To find the biaxial strain in the (001) plane for which the density of Ga2InN3 (Cm) is 6.546 g/cm³ (within 0.030 g/cm³), I ran a series of PBEsol calculations in VASP 6.6.1. Only -3, -1.5, 0, +1.5 and +3 % can be used as settings.

A first run at +3 % results in 6.206 g/cm³. At this point the result was too low. It is known that stretching a crystal usually lowers its density, so the next run used +1.5 % and gave 6.334 g/cm³. A linear estimate from the last two points gives about −1.0 %, so I chose the nearest available setting, −1.5 %. This yields 6.609 g/cm³. With the target between the values at −1.5 % and +1.5 %, I chose 0 %, which lies between these settings, and obtained 6.468 g/cm³. The search ends without a setting inside the tolerance. Settings −1.5 % and 0 % are neighbours and bracket the target of 6.546 g/cm³, yet both miss it. I report −1.5 % as the closest, giving 6.609 g/cm³, and a linear interpolation between −1.5 % and 0 % places the target at roughly −0.8 %.